# Screening crystals that contain scandium for a crystal with a given density of states near the Fermi level

The task is to pick, from 12 crystals that contain scandium, a crystal with a density of states near the Fermi level of 0.277 states/eV per atom within 0.020 states/eV per atom. We calculate the density of states near the Fermi level with PBE in CP2K, one candidate at a time. These calculations start from structures previously relaxed with PBEsol. For each candidate, the mean atomic mass is known in advance, as listed here.

```json
[
  {"candidate": "Sc2Al3Pd3 (P-4m2)", "mean atomic mass (u)": 61.26},
  {"candidate": "ScAl3 (Cu3Au type)", "mean atomic mass (u)": 31.48},
  {"candidate": "Sc2AlAs3 (P-6m2)", "mean atomic mass (u)": 56.94},
  {"candidate": "ScTi3C4 (Cmmm)", "mean atomic mass (u)": 29.58},
  {"candidate": "Sc2RuBiO6 (R3)", "mean atomic mass (u)": 49.60},
  {"candidate": "Sc2InC (P6_3/mmc)", "mean atomic mass (u)": 54.19},
  {"candidate": "ScTaGeO (P-6m2)", "mean atomic mass (u)": 78.63},
  {"candidate": "Sc4VN5 (R-3m)", "mean atomic mass (u)": 30.08},
  {"candidate": "Sc2CuSO3 (P-6m2)", "mean atomic mass (u)": 33.36},
  {"candidate": "ScAl2P3 (P-6m2)", "mean atomic mass (u)": 31.97},
  {"candidate": "Sc6SnB2Sb (P4/mmm)", "mean atomic mass (u)": 53.18},
  {"candidate": "La2ScVO6 (P4/mmm)", "mean atomic mass (u)": 46.97}
]
```

Since earlier results for crystals that contain scandium show that a higher mean atomic mass mostly goes with a higher density of states near the Fermi level, this trend serves as a guide in the search.

The first candidate is ScTaGeO, and its density of states near the Fermi level comes out as 0.757 states/eV per atom. The value lies above the target, so the next candidate should have a lower mean atomic mass. We choose La2ScVO6 (46.97 u) and obtain 0.275 states/eV per atom. This is the crystal we wanted, and the search ended after two runs.